In this example, the question is at which strain along [110] under uniaxial stress the mean nearest-neighbour distance of MgO (rock salt) reaches 2.0920 Å, within 0.0010 Å. To answer it, we run calculations with revTPSS in VASP. Before you choose, check which settings are available. The calculations exist only for 0, +1.2, +2.4 and +3.6 %.

The first calculation, at 0 %, gives 2.1133 Å. At this point the search has one direction open: the first run used an end setting and its value was too high. So +1.2 % is next, and it gives 2.1062 Å. Next, we draw a straight line through the last two points. It meets the target near +3.6 %, so we run at +3.6 %, the closest setting, and get 2.0916 Å. This result is close enough to the target of 2.0920 Å, and the search stops here after three runs.